Search among crystals that contain rhodium for a given formation energy

Candidates are 13 crystals that contain rhodium. Want formation energy at -0.36 eV/atom, within 0.06 eV/atom. PBE+U in VASP, one at a time. Table of candidates with their known mean atomic mass:

| candidate | structure | mean atomic mass (u) |
|---|---|---|
| Eu4Ga16Rh3 | P4/mmm | 88.35 |
| Gd3RhSiGe | Pnma | 112.56 |
| FeAgRhF6 | P4_2nm | 42.29 |
| Gd2Al9RhRu2 | Cmcm | 61.60 |
| Gd2Rh4IrB4 | Fmmm | 87.42 |
| Sr3CoRhO6 | C2/c | 47.34 |
| EuAu2RhSi2 | Cmmm | 117.50 |
| CrRh2BiO6 | R3 | 56.28 |
| CoRhO3 | Cmcm | 41.97 |
| Eu2RhSi3 | P6/mmm | 81.85 |
| GdGaRh5 | R-3 | 105.93 |
| CaCrRhO4 | P2_12_12_1 | 37.00 |
| GdRh2IrGe2 | Imma | 116.76 |

We pick using a trend seen before in crystals that contain rhodium. Those with a higher mean atomic mass mostly have a higher formation energy. The trend is not assumed beyond crystals that contain rhodium.

First calculation, Eu2RhSi3: -0.62 eV/atom.

This is below the target, so a crystal with a higher mean atomic mass is next: Eu4Ga16Rh3, with 88.35 u. It gives -0.50 eV/atom.

Under target, so higher mean atomic mass next. Candidate GdGaRh5, mean atomic mass 105.93 u. Result: -0.38 eV/atom.

The crystal we looked for is found. The search ends.